We calculate the maximum gap near the Fermi level of 11 germanium-doped crystals that contain nitrogen one by one with PBE in Quantum ESPRESSO until one reaches 1.653 eV within 0.100 eV.

Earlier calculations provide the distance to the site's neighbours of each candidate, listed below.

```
candidate	crystal structure	defect	mean distance to neighbours (Å)
Si3N4	P31c	Ge-doped, cell of 28 atoms	1.8373
Al2GaN3	P6_3mc	Ge-doped, cell of 48 atoms	1.9757
ScAlN2	C2/m	Ge-doped, cell of 24 atoms	2.1651
B3PN2	Cm	Ge-doped, cell of 36 atoms	1.8406
YScInN3	Imm2	Ge-doped, cell of 30 atoms	2.3813
AlGa5N6	R3	Ge-doped, cell of 24 atoms	1.9389
Hf3Si3N8	R3	Ge-doped, cell of 28 atoms	2.3249
AlN	P6_3/mmc	Ge-doped, cell of 32 atoms	2.0730
ScAl2InN4	Pm	Ge-doped, cell of 32 atoms	2.4472
Y2Si3N4O3	P-42_1m	Ge-doped, cell of 48 atoms	1.8463
Si2N2O	Cmc2_1	Ge-doped, cell of 30 atoms	1.8177
```

Among germanium-doped crystals that contain nitrogen, a larger distance to the site's neighbours mostly goes with a smaller maximum gap near the Fermi level, according to earlier results. The search uses this to pick candidates. The search begins with Ge-doped YScInN3. Its maximum gap near the Fermi level is 0.783 eV. The last value lies below the target, so the next candidate needs a smaller distance to the site's neighbours. We choose Ge-doped ScAlN2 (2.1651 Å), which gives 0.926 eV. Too low. We therefore turn to Ge-doped AlN, whose distance to the site's neighbours is smaller at 2.0730 Å, and obtain 1.710 eV. With this result the crystal matches 1.653 eV, and the search stops after three runs.